### Search for the biaxial strain in the (0001) plane that gives Co2Cu3 (R-3m) a target strain normal to the plane

The question is at which biaxial strain in the (0001) plane the strain normal to the plane of Co2Cu3 (R-3m) reaches −1.8 %, within 0.2 %. Calculations with PBEsol in VASP 6.6.1 answer it. Only the settings -3, -1.5, +1.5 and +3 % are available for runs.

Run 1: −3 %. Result: 1.9 %. The last result was too high. It follows from physics that a crystal that is stretched in a plane usually gets thinner across it. The search accordingly proceeds to +1.5 %. The run gives −0.9 %.

Drawing a straight line through the last two runs puts the target at about +2.9 %. The run is made at +3 %, as close as possible. It gives −1.9 %. This value is within the tolerance around the target of −1.8 %. The search is complete after three runs.